Here we look for a strain along [001] under uniaxial stress that brings the uniaxial stress of AlCoAg (I4mm) to 0.5 GPa. The tolerance is 0.1 GPa. The runs use PBE in Quantum ESPRESSO 7.5. Keep the available settings in mind. They are -1.6, -0.8, +0.8 and +1.6 %, and nothing in between.

We start at -0.8 %. The result is -0.6 GPa. The last value was too low. Since more stretching needs more tensile stress, the right move is toward +1.6 %. The result there is 1.1 GPa. A straight line through the last two points meets the target at roughly +0.75 %. So we try +0.8 % next. The result is 0.5 GPa. That falls within the tolerance. We are done after three runs.

All the runs above are gathered in the next table. The order is the order in which they were run.

| strain (%) | uniaxial stress (GPa) |
|---|---|
| -0.8 | -0.6 |
| 1.6 | 1.1 |
| 0.8 | 0.5 |